The search covers 11 films with (110) faces that contain selenium, looking for one with an ionisation energy of 4.59 eV, within 0.05 eV. Each candidate is calculated separately with PBE in Quantum ESPRESSO 7.5. Earlier calculations give the mean nearest-neighbour distance of each candidate, as listed below.

```
candidate,crystal structure,film,mean nearest-neighbour distance (Å)
CdSe(110),zinc blende,13.2 Å,2.64
Cd2TeSe(110),–,"9 Å, Se at the surface",2.69
Na2Se(110),antifluorite,9.7 Å,2.90
Sr2SeS(110),P4/mmm,12.4 Å,3.03
Si5Se2S8(110),–,"10 Å, Se at the surface",2.13
Li3PSe2S2(110),Fmm2,5.8 Å,2.24
ZnSe(110),zinc blende,10.1 Å,2.44
PbSe(110),rock salt,11.0 Å,2.98
CaSe(110),rock salt,6.3 Å,2.93
Hg3Te2Se(110),–,"14 Å, Se at the surface",2.77
HgSe(110),zinc blende,11.1 Å,2.66
```

Earlier results for films with (110) faces that contain selenium show that those with a larger mean nearest-neighbour distance mostly have a lower ionisation energy. This guides the choice of the next candidate.

Calculated first, CaSe(110) yields an ionisation energy of 4.01 eV. Since the result is too low, the search turns to HgSe(110), whose mean nearest-neighbour distance is smaller at 2.66 Å. Its result is 5.30 eV. A straight line through the last two results puts the target at a mean nearest-neighbour distance of about 2.81 Å. Of the crystals left, Hg3Te2Se(110) comes nearest, at 2.77 Å, and gives 5.13 eV. The result is too high. Aiming lower, we pick a candidate with a larger mean nearest-neighbour distance, namely Na2Se(110) with 2.90 Å, and obtain 4.59 eV. This is the crystal the search was looking for, found after four runs.